This search goes through 12 crystals of space group Immm that contain nitrogen to find one with a minimum direct gap of 1.064 eV within 0.060 eV. The calculations use PBE in VASP 6.6.1, one crystal at a time.

The following table lists the volume per atom of each candidate, taken from earlier calculations.

```
candidate	volume per atom (Å³)
La3Ge2N3O4	12.990
YAl4N5	9.882
Sc2AlN3	10.605
Ga2InN3	10.921
Sc2GaN3	11.028
Sc2BN3	9.901
Lu2In3N5	13.225
Sc3Al2N5	10.442
LuIn2N3	13.309
La3Ti2N3O4	13.475
Sc2InN3	12.050
LuAl2N3	10.408
```

Since earlier results for crystals of space group Immm that contain nitrogen show that a larger volume per atom mostly goes with a smaller minimum direct gap, the volume per atom serves as a guide in this search.

A first calculation, for Sc2BN3, yields 1.223 eV. Since the value is too high, the next candidate is Sc3Al2N5, with a larger volume per atom of 10.442 Å³. Its result is 1.060 eV. Since this is within the tolerance of the target, no further crystals need to be examined.